To find at which biaxial strain in the (0001) plane the band gap of GePbB2O6 (R-3) comes to 4.98 eV, within 0.03 eV, we ran calculations with HSE06@PBE in GPAW 26.7.0. The crystal structures had been relaxed with PBEsol before these calculations were run. Calculations can be run only at the following settings: -3, -1.5, 0, +1.5 and +3 %.

We start at -1.5 %, which gives 5.29 eV. Since the result is too high and the direction is not known from a single run, we try 0 %. This gives 5.13 eV. A straight line through the last two runs reaches the target at about +1.4 %. The nearest available setting is +1.5 %, which gives 5.00 eV. The value falls within the tolerance of the target, which completes the search in three runs.

The table below lists every run described above, in the order in which they were carried out.

```
strain (%)  band gap (eV)
-1.5                 5.29
0                    5.13
1.5                  5.00
```